To find a crystal among 8 films with (311) faces whose surface energy is 3.1 J/m², within 0.1 J/m², we run MEAM calculations in LAMMPS for one candidate at a time.

For each candidate the mean nearest-neighbour distance is already known from earlier calculations. These values are collected below.

```
candidate   crystal structure    film  mean nearest-neighbour distance (Å)
Ir(311)                   fcc  13.9 Å                               2.7108
Cu3Pd(311)         Cu3Au type   5.5 Å                               2.4918
CoCu2(311)           fluorite   6.6 Å                               2.3770
Rh(311)                   fcc  11.4 Å                               2.6852
Co(311)                   fcc  13.8 Å                               2.4510
Fe3Pt(311)         Cu3Au type   4.4 Å                               2.5179
V(311)                    bcc   5.0 Å                               2.2689
NiCu2(311)           fluorite  11.4 Å                               2.3593
```

For films with (311) faces, a larger mean nearest-neighbour distance mostly goes with a higher surface energy, as earlier results show. We use this to choose among the candidates. Starting with Fe3Pt(311), we obtain 2.7 J/m². Being below the target, this points to a larger mean nearest-neighbour distance, so we try Rh(311) at 2.6852 Å. It yields 2.9 J/m². The value lies below the target, so the next candidate should have a larger mean nearest-neighbour distance. We choose Ir(311) (2.7108 Å) and obtain 3.1 J/m². It matches the target of 3.1 J/m², and the search stops with this crystal.